Our task is to find the biaxial strain in its plane for which the mean nearest-neighbour distance of SnPbSeS (single layer) comes to 2.6480 Å, allowing a deviation of 0.0008 Å. The calculations are done with LDA in VASP 6.6.1. Runs were not possible at arbitrary settings. We could use 0, +0.75, +1.5 and +2.25 % and no others.

To start, we try 0 %, which gives 2.6535 Å. With the starting setting at one extreme and its result too high, the remaining options all lay in one direction. Following that direction, +1.5 % was run next and gave 2.6434 Å.

Drawing a straight line through the last two results, we expect the target near +0.82 %. We take the closest setting we can, +0.75 %, and get 2.6485 Å. That is close enough to the target of 2.6480 Å, and no further runs were needed. In total the search took three runs.